The aim is to find the strain along [0001] under uniaxial stress at which Al3AsPN (P3m1) has a uniaxial stress of 1.46 GPa within 0.20 GPa, using PBE calculations in Quantum ESPRESSO. Runs are available only at -1.5, -0.75, +0.75 and +1.5 %.

The first run, at -1.5 %, gives -2.24 GPa. The result so far is too low. Since more stretching needs more tensile stress, the next run uses +0.75 %, which gives 1.33 GPa. This meets the target of 1.46 GPa within the allowed deviation. No further runs are needed.